This search looks for the biaxial strain in the (111) plane that brings the volume per atom of NaBr (rock salt) to 26.40 Å³ within 0.04 Å³, using VASP with PBEsol. You can choose from 0, +1, +2 and +3 %. Other settings cannot be run.

At +1 %, the first calculation comes out at 26.15 Å³. The result so far is too low. Since stretching a crystal usually gives it more volume, the next run moves to +3 %, which gives 26.68 Å³. The last two results, joined by a straight line, point to about +1.9 %. Running at the nearest available setting, +2 %, gives 26.41 Å³. Since the value is within the tolerance, the workflow stops at this point.